I look among 9 crystals that contain oxygen for one with a minimum direct gap of 3.570 eV, to within 0.090 eV. Each candidate is calculated in turn with PBEsol in Quantum ESPRESSO.

From earlier calculations I already have the formation energy of each candidate:

```
candidate	formation energy (eV/atom)
Mg3Cd2O5 (I4/mmm)	-1.9760
CaMgO2 (Pmmn)	-2.8463
Na3LiO2 (Pn-3m)	-1.2914
KLaHfO4 (P4/nmm)	-3.1759
Ba3Ti2SnO9 (Cmmm)	-2.9142
Mg2HfSiO6 (Cc)	-2.9901
Al4GaIn3O12 (R3)	-2.3569
NaTaSO2 (P4/mmm)	-2.1087
TiZn2SnO6 (R3)	-2.0055
```

For crystals that contain oxygen, earlier results suggest that the minimum direct gap is mostly smaller where the formation energy is higher. I pick candidates on that basis.

For NaTaSO2, the first candidate, the minimum direct gap is 1.395 eV. Since the value is too low, I pick KLaHfO4, whose formation energy is lower at -3.1759 eV/atom. Result: 3.519 eV. This is the crystal sought. Search finished after two runs.